### Protocol: setting the volume per atom of CoPt3 (Cu3Au type) through the strain along [110] under uniaxial stress

Target: a volume per atom of 14.73 Å³ for CoPt3 (Cu3Au type), within 0.01 Å³, reached by adjusting the strain along [110] under uniaxial stress. Method: MACE-MPA-0, in MACE. Within this protocol, a run can be made at each of -1.5, -0.75, 0, +0.75 and +1.5 %, and at no setting outside this list.

Run 1 is made at 0 %. It gives 14.69 Å³. So far the result is too low. It is known that stretching a crystal usually gives it more volume. The search therefore continues with +1.5 %, and the calculation returns 14.77 Å³. From the last two results a linear estimate of +0.75 % follows. The nearest available setting to this is +0.75 %, which gives 14.73 Å³. That is within the tolerance, and no further run is needed.